# Adjusting biaxial strain in the (10-10) plane to set the volume per atom of AlBAsN (R3m)

For AlBAsN (R3m), the biaxial strain in the (10-10) plane giving a volume per atom of 12.717 Å³, within 0.020 Å³, was sought. The runs used PBEsol in Quantum ESPRESSO. Runs were available for 0, +0.8, +1.6 and +2.4 %, and only for these.

Starting at 0 %, the calculation returned 12.398 Å³.

The value so far was too low. Because stretching a crystal usually gives it more volume, the next run used +0.8 %, which gave 12.558 Å³.

The straight line through the last two points crossed the target at about +1.60 %. At +1.6 %, the nearest setting, the result was 12.719 Å³.

With this the target of 12.717 Å³ was met within the tolerance, and the search stopped.